The question is at which strain along [001] under uniaxial stress the density of HfAl3 (I4/mmm) reaches 6.21 g/cm³, within 0.01 g/cm³. Calculations with PET-OMat-S in UPET answer it. Calculations are available only at -2, -1, 0, +1 and +2 %.

The first run, at -1 %, gives 6.31 g/cm³. It is known that stretching a crystal usually lowers its density. As the current value is too high, the next run uses 0 % and gives 6.28 g/cm³.

Drawn through the last two runs, a straight line meets the target at about +2.3 %. The next run is at +2 %, the nearest setting, and gives 6.21 g/cm³. This lies within the tolerance, and the search ends after three runs.